The aim is the biaxial strain in the (0001) plane at which Co2Cu3 (R-3m) has a volume per atom of 12.0 Å³, to within 0.1 Å³. Calculations use MACE-MPA-0 in MACE. The available settings are -3, -1.5, 0, +1.5 and +3 %. No other setting can be run.

First, 0 %: the run gives 11.5 Å³. It is known that stretching a crystal usually gives it more volume. Because the current value is too low, the next run used +1.5 % and obtained 11.7 Å³. By a straight line through the last two runs, the target lies at about +3.8 %. Taking the nearest setting, +3 %, the result is 12.0 Å³. That result is within the tolerance, and the search stops after three runs.